The task is to identify which of 12 crystals that contain bromine has a band gap of 1.078 eV within 0.100 eV. Candidates are calculated one after another with PBE+D3(BJ), using VASP. Structural relaxation was carried out with PBEsol before the calculations reported here. The candidates are listed below together with their mean atomic masses, which are known in advance.

| candidate | mean atomic mass (u) |
|---|---|
| InAgPBr (I2_12_12_1) | 83.39 |
| CsKBr2 (P-3m1) | 82.95 |
| La5Pb3Br (P6_3/mcm) | 155.12 |
| Cs2Pb2Br3Cl3 (R-3m) | 102.63 |
| CsRbPbI5Br (Imm2) | 126.66 |
| NaLi5CdBr8 (Immm) | 53.96 |
| Au5BrCl4 (I4/mmm) | 120.66 |
| CsPbBr3 (cubic perovskite) | 115.96 |
| Cs2AgBiIBr5 (I4mm) | 110.91 |
| Cs2Pb2Br3Cl3 (P-4m2) | 102.63 |
| Mg2BrCl3 (P-6m2) | 39.14 |
| Cu5BrCl4 (I4/mmm) | 53.94 |

Earlier results for crystals that contain bromine show that those with a higher mean atomic mass mostly have a smaller band gap. This was used to guide the choice of candidates.

The calculation for CsRbPbI5Br, chosen as the first candidate, gives 0.000 eV. As the value falls short of the target, a candidate with a lower mean atomic mass is chosen, namely Cs2Pb2Br3Cl3 (R-3m) (102.63 u), which yields 1.724 eV. A linear estimate from the two most recent results points to a mean atomic mass of about 111.63 u. The nearest remaining candidate is Cs2AgBiIBr5, with 110.91 u, for which 1.044 eV is obtained. As this value lies within the tolerance of the target, the search among the crystals was concluded with this candidate.